Which of 11 crystals that contain sulfur has a band gap of 0.75 eV, within 0.07 eV? Candidates were calculated one after another with r2SCAN+D4 in VASP 6.6.1. The crystal structures used here had previously been relaxed with PBE+D3(BJ). Each candidate's mean atomic mass, known in advance, appears in the table below.

| candidate | structure | mean atomic mass (u) |
|---|---|---|
| SI2O6 | C2/c | 42 |
| GaInSeS | Pm | 74 |
| GaS | P6_3/mmc | 51 |
| Sb4SeS5 | Cm | 73 |
| In4Se3S | P-6m2 | 91 |
| Ga2In2Se3S | P3m1 | 80 |
| GaIn3TeSe2S | P31m | 91 |
| HgS | zinc blende | 116 |
| Al4Te2SeS | P3m1 | 59 |
| Ga2In4Se5S | Cm | 85 |
| Sb4Se3S3 | C2/m | 82 |

In earlier results for crystals that contain sulfur, those with a higher mean atomic mass were mostly found to have a smaller band gap, and the candidates were selected accordingly. With HgS as the first candidate, the band gap is 0.00 eV. With the value below the target, we turned to GaIn3TeSe2S, whose mean atomic mass is lower at 91 u, giving 0.76 eV. This crystal is therefore the one sought, and the search ended after two runs.